### Searching among crystals of three elements for a chosen Young's modulus

This section asks which of 8 crystals of three elements reaches a Young's modulus of 116 GPa, to within 7 GPa. Candidates are calculated one by one with r2SCAN in the unnamed plane-wave code. The candidates are listed below together with their mean nearest-neighbour distance. Each value is taken from earlier calculations.

```
candidate,mean nearest-neighbour distance (Å)
Cs2SnCl6 (Fm-3m),2.7336
Y4Bi3Sb (Pm-3m),3.1462
ErYCu2 (Heusler),2.9788
TiVSi4 (F222),2.4864
RuSiGe (P4/nmm),2.4187
Cd3PbTe4 (Pm-3m),3.0986
LiZn2Rh (Heusler),2.5799
SiGe2Sn (Cm),2.4568
```

Among crystals of three elements, a larger mean nearest-neighbour distance mostly goes with a lower Young's modulus, as earlier results show. The search uses this to choose the next candidate. The first candidate is Y4Bi3Sb. Its Young's modulus comes out as 93 GPa. A result that is too low calls for a smaller mean nearest-neighbour distance. The candidate ErYCu2 has 2.9788 Å. It yields 96 GPa. Being below the target, this calls for a candidate with a smaller mean nearest-neighbour distance. LiZn2Rh, at 2.5799 Å, gives 107 GPa. Since the result is too low, SiGe2Sn is chosen next for its smaller mean nearest-neighbour distance of 2.4568 Å. It yields 117 GPa. This value is within the tolerance. The search thus ends after four runs with this crystal.